### Selecting one of the films with (100) faces by its density of states near the Fermi level

A density of states near the Fermi level of 0.69 states/eV per atom, within 0.03 states/eV per atom, is sought among 13 films with (100) faces. Candidates are calculated one after another with PBEsol in the unnamed code. Earlier calculations give the mean nearest-neighbour distance of each candidate. The table below lists them.

| candidate | crystal structure | film | mean nearest-neighbour distance (Å) |
|---|---|---|---|
| Cu2GeS3(100) | Imm2 | 5.6 Å | 2.21 |
| LuC2(100) | I4/mmm | 7.0 Å | 1.66 |
| CoPtSi2(100) | Pmn2_1 | 6.8 Å | 2.26 |
| NbAl5Ni2(100) | I4/mmm | 3.9 Å | 2.42 |
| RuB2(100) | Pmmn | 11.4 Å | 1.90 |
| La2Co2Se2O3(100) | I4/mmm | 6.0 Å | 2.19 |
| Ti3MoSi2C6(100) | C2 | 4.8 Å | 1.86 |
| TaW2Si6(100) | C2/m | 4.0 Å | 2.43 |
| FeCoB2(100) | Pmn2_1 | 9.0 Å | 1.92 |
| ThBi2(100) | P4/nmm | 6.8 Å | 3.20 |
| TiGe2(100) | Fddd | 3.7 Å | 2.52 |
| Nb2V2CN3(100) | Imm2 | 7.2 Å | 2.02 |
| MnFeB2(100) | Pmn2_1 | 5.9 Å | 1.91 |

The search was guided by earlier results for films with (100) faces. In these, the density of states near the Fermi level is mostly higher where the mean nearest-neighbour distance is larger. The search begins with ThBi2(100), which gives 0.89 states/eV per atom. This exceeds the target. TiGe2(100) is chosen next, since its mean nearest-neighbour distance of 2.52 Å is smaller. The result is 0.77 states/eV per atom. A straight line through the two latest results points to a mean nearest-neighbour distance near 2.07 Å. Nb2V2CN3(100) has a mean nearest-neighbour distance of 2.02 Å, the closest among those left. The result is 0.67 states/eV per atom. This is the crystal that was looked for. No further crystals were checked.